The goal is a mean nearest-neighbour distance of 2.4491 Å, within 0.0200 Å. The candidates are 10 crystals of three elements. We compute them one by one using PBE+D3(BJ) in the unnamed plane-wave code.

One thing is known in advance: the mean atomic mass. This table gives it for each candidate.

| candidate | mean atomic mass (u) |
|---|---|
| Bi2SeS2 (P-3m1) | 112.2 |
| Ga2TeSe (P6_3mc) | 86.5 |
| ZnCu3O4 (I4mm) | 40.0 |
| ZrHf2S6 (C2/m) | 71.2 |
| AlBP2 (Amm2) | 24.9 |
| Al3B5Sb8 (P3m1) | 69.3 |
| WMoS4 (P-6m2) | 68.0 |
| W2TeS3 (Pmn2_1) | 98.6 |
| TiSeS (C2/m) | 53.0 |
| HfBr2F2 (Cmmm) | 75.3 |

For crystals of three elements, a higher mean atomic mass mostly goes with a larger mean nearest-neighbour distance. That is what earlier results show. So it guides which candidate we pick.

The first candidate is ZnCu3O4. Its mean nearest-neighbour distance comes out at 1.9447 Å.

Below target. We go to W2TeS3, with its higher mean atomic mass of 98.6 u, and get 2.4579 Å.

This is close enough to 2.4491 Å. So this crystal is the one we wanted.